Here's a search for the biaxial strain in the (001) plane at which TiW2 (Cmmm) has a density of 13.839 g/cm³ (tolerance 0.030 g/cm³). All runs are EAM, done in LAMMPS. The calculations can only be done at -1.5, -0.75, 0, +0.75 and +1.5 %. Any answer has to come from that set.

Starting at -0.75 %, the result is 14.137 g/cm³. The value so far is too high. Since stretching a crystal usually lowers its density, the next setting to try is 0 %, which gave 13.995 g/cm³.

A straight-line fit to the last two runs points to about +0.82 %. The nearest setting is +0.75 %, with a result of 13.859 g/cm³. Good enough, as it's inside the tolerance, and the search ends there.